The question is at which strain along [100] under uniaxial stress the volume per atom of Mn6ZnSnC2 (P4/mmm) comes to 11.20 Å³, within 0.01 Å³. It is settled by PBEsol calculations run in GPAW 26.7.0. Possible settings: 0, +1.2, +2.4 and +3.6 % only.

At 0 % the result is 11.13 Å³. Next run: +2.4 %, chosen because the value is too low and stretching a crystal usually gives it more volume. It gives 11.28 Å³. Drawing a straight line through the last two results puts the target near +1.1 %. Next run at +1.2 %, the nearest available, gives 11.21 Å³. The search ends with this run, as the result lies within the tolerance.